### Matching a wanted maximum zone-centre phonon frequency without LO shift within a set of crystals that contain calcium

The search covered 12 crystals that contain calcium, and the aim was a maximum zone-centre phonon frequency without LO shift of 406.1 cm⁻¹, within 20.0 cm⁻¹. The maximum zone-centre phonon frequency without LO shift was obtained for each candidate in turn with SevenNet-0 in SevenNet. For each candidate, the mean nearest-neighbour distance was available from previous calculations, as the table shows.

<table>
<tr><th>candidate</th><th>structure</th><th>mean nearest-neighbour distance (Å)</th></tr>
<tr><td>SrCaBi</td><td>I4/mmm</td><td>3.28</td></tr>
<tr><td>Ca2IN</td><td>R-3m</td><td>2.72</td></tr>
<tr><td>Ca3BiN</td><td>Pm-3m</td><td>2.66</td></tr>
<tr><td>Ca2ZrRuO6</td><td>Fm-3m</td><td>2.16</td></tr>
<tr><td>Ca3In2Sb4</td><td>Pnnm</td><td>2.99</td></tr>
<tr><td>CaMgAsCl</td><td>Pmm2</td><td>2.63</td></tr>
<tr><td>SrCaZrSnO6</td><td>P4mm</td><td>2.17</td></tr>
<tr><td>Ca2ZrRuO6</td><td>P4/mmm</td><td>2.15</td></tr>
<tr><td>Ca2SbF</td><td>P4/mmm</td><td>2.65</td></tr>
<tr><td>SrCaRu2O6</td><td>I-42m</td><td>2.10</td></tr>
<tr><td>Ca6SeSO4</td><td>P-3m1</td><td>2.55</td></tr>
<tr><td>CaPt6B2</td><td>P6/mmm</td><td>2.26</td></tr>
</table>

Previous results had indicated that, among crystals that contain calcium, a larger mean nearest-neighbour distance usually meant a lower maximum zone-centre phonon frequency without LO shift, and candidates were chosen with this in view.

1. Starting with Ca2IN, the calculation gave 341.6 cm⁻¹.
2. The value lay below the target. The next candidate therefore had a smaller mean nearest-neighbour distance: Ca2SbF, with 2.65 Å, which gave 186.3 cm⁻¹.
3. With Ca2SbF, the search moved away from the target, contrary to the rule of thumb. The mean nearest-neighbour distance clearly did not account for everything, and the search continued. Since the result was too low, the search moved to CaPt6B2, a crystal with a smaller mean nearest-neighbour distance of 2.26 Å. Its value was 564.6 cm⁻¹.
4. A linear estimate from the last two results placed the target near a mean nearest-neighbour distance of 2.42 Å. The closest remaining candidate was Ca6SeSO4, with 2.55 Å, which gave 392.4 cm⁻¹.

The crystal examined last was accordingly the one being looked for.